Problem: find the biaxial strain in the (0001) plane for which the band gap of Al3InN4 (P6_3mc) equals 2.42 eV within a tolerance of 0.02 eV. Calculations use PBEsol in VASP. Consider only 0, +1, +2 and +3 %, since runs at any other setting are not possible here.

The run at 0 % returns 2.62 eV.

At the outermost setting the value is too high. The remaining candidates all lie on one side, and the next is +1 %. This run gives 2.54 eV.

We proceed further, to +2 %, because the previous step fell short. It gives 2.41 eV.

The result is within the tolerance of the target value, so no further run is needed. The search took three runs.

The exact value 2.42 eV corresponds, by interpolation between runs, to about +1.92 %.